The target is a strain normal to the plane of 1.0 % ± 0.2 % for ZnCu2SiTe4 (I-42m). The biaxial strain in the (110) plane is varied, and each setting is evaluated with HSE06 in VASP. Only the settings -3, -1.5, +1.5 and +3 % can be used for the runs.

The first run, at +3 %, gave -1.6 %. It is known that a crystal that is stretched in a plane usually gets thinner across it. Because the current value is too low, -1.5 % was chosen next, and it yielded 1.1 %. With this result inside the tolerance, the search was concluded after two runs.